Problem: find the share of P replaced by Sb for which the density of GaP (wurtzite) equals 4.32 g/cm³ within a tolerance of 0.10 g/cm³. Calculations use r2SCAN in VASP. Consider only 0, 25, 50, 87.5 and 100 %, since runs at any other setting are not possible here.

The first run, at 87.5 %, gives 5.42 g/cm³.

The value is above the target, and a single point gives no direction. We therefore try 100 %, which gives 5.52 g/cm³.

The last step went the wrong way. The next run is therefore at 50 %, on the other side, and gives 5.01 g/cm³.

We proceed further, to 25 %, because the previous step fell short. It gives 4.62 g/cm³.

The line through the two most recent results meets the target at roughly 6 %. Rounded to an available setting, this is 0 %, giving 4.13 g/cm³.

The search ends without a setting that meets the target 4.32 g/cm³. The results for the neighbouring settings 0 % and 25 % bracket it, yet both lie outside the tolerance. Setting 0 % comes closest, with 4.13 g/cm³. By linear interpolation, the target would be reached at about 10 %.